**Picking a crystal from crystals of space group I4mm by its mean nearest-neighbour distance**

Which of 11 crystals of space group I4mm has a mean nearest-neighbour distance of 2.099 Å, within 0.020 Å? To find out, the mean nearest-neighbour distance is calculated with PET-OMat-S in UPET 0.3.1, one candidate at a time.

The table below lists the mean atomic mass of each candidate, which is already known.

```
candidate,mean atomic mass (u)
Ni4Pd3SiGe4,73
NbWMoSi6,60
LaIrSi3,83
AlWBi,140
MnCoNi,58
Ti2MoCN2,39
Fe4CoNi5Ru2,65
YInAg,104
LaNi2SiSn,81
Fe2Ni2Pt,85
In2BSbP2,71
```

Earlier results for crystals of space group I4mm offer a useful guide: among them, a higher mean atomic mass mostly goes with a larger mean nearest-neighbour distance. That pattern shapes the choice of which candidate to try.

First in line is LaIrSi3, with a calculated mean nearest-neighbour distance of 2.549 Å. That is too high, so the next candidate should have a lower mean atomic mass: MnCoNi, with 58 u. It gives 2.429 Å. Since the value is above the target, the search moves to a crystal with a lower mean atomic mass, namely Ti2MoCN2 (39 u), which gives 2.095 Å. This is within the tolerance of the target value, so this crystal is the answer.